The task is to find, among 15 films with (11-20) faces, a crystal whose ionisation energy is 6.16 eV within 0.10 eV. The calculations use r2SCAN in GPAW. They are done one candidate at a time. Earlier calculations give the band gap of each candidate. The table lists these values.

```
candidate,crystal structure,film,band gap (eV)
Al3AsPN(11-20),P3m1,3.7 Å,2.1
MgZnSeS(11-20),R3m,6.0 Å,3.1
Zn2BeS3(11-20),P3m1,5.5 Å,2.9
Si(11-20),R-3,"11.7 Å, H-capped",0.8
MgHgSe2(11-20),R3m,4.3 Å,2.3
KAsF6(11-20),R-3,3.7 Å,6.8
InSb(11-20),wurtzite,9.4 Å,1.3
KCrS2(11-20),R-3m,7.2 Å,0.6
Mg3Se2S(11-20),P3m1,4.1 Å,3.4
Rb2PtC2(11-20),P-3m1,8.2 Å,0.7
In3AsPN(11-20),P3m1,6.0 Å,0.7
Cd2PCl(11-20),R3m,4.3 Å,2.2
Mg2PCl(11-20),P-6m2,9.0 Å,2.4
NaSbO3(11-20),R-3,10.7 Å,2.8
B2PN(11-20),R3m,8.7 Å,0.6
```

Earlier results on films with (11-20) faces help here. Where the band gap is larger, the ionisation energy is mostly higher. The next candidate is chosen on this basis.

We start with KAsF6(11-20). The result is 9.87 eV.

The last result is too high. So the next candidate has a smaller band gap: Mg3Se2S(11-20), at 3.4 eV. It gives 6.36 eV.

Drawing a straight line through the last two results gives about 3.2 eV for the band gap. Of those left, MgZnSeS(11-20) (3.1 eV) is nearest: 6.21 eV.

This is the crystal we were looking for. Its result matches the target, 6.16 eV.